Matching a wanted volume per atom across crystals of space group R3m

We search 15 crystals of space group R3m for a volume per atom of 19.934 Å³, allowing 0.800 Å³. One candidate at a time is calculated with PET-MAD-S 1.6 in UPET. The table below lists the mean atomic mass of every candidate, known beforehand.

| candidate | mean atomic mass (u) |
|---|---|
| MgPbSe2 | 97 |
| AlAuTe2 | 120 |
| Al3Ga2As3P2 | 51 |
| Li2MgGe2Sn | 50 |
| TaNb3VN5 | 58 |
| AlGa6P7 | 47 |
| In5As4N | 89 |
| Sr3TiMoO8 | 41 |
| AlGa4Sb3As2 | 82 |
| GaInBiSb | 129 |
| SiGe2Sn | 73 |
| ZnHg3Te3Se | 141 |
| TiTa3C3 | 90 |
| Al3In2As3P2 | 60 |
| GaIn4As3P2 | 82 |

Among crystals of space group R3m, a higher mean atomic mass mostly goes with a larger volume per atom, as earlier results show. The search uses this to pick candidates.

We start with ZnHg3Te3Se and obtain 32.205 Å³. The value exceeds the target. A crystal with a lower mean atomic mass is next, In5As4N with 89 u, and it gives 25.603 Å³. The result is too high. With a lower mean atomic mass of 60 u, Al3In2As3P2 is next and gives 24.028 Å³. Above the target: the next choice is AlGa6P7, with a lower mean atomic mass of 47 u, giving 20.260 Å³. AlGa6P7 meets the target with 20.260 Å³.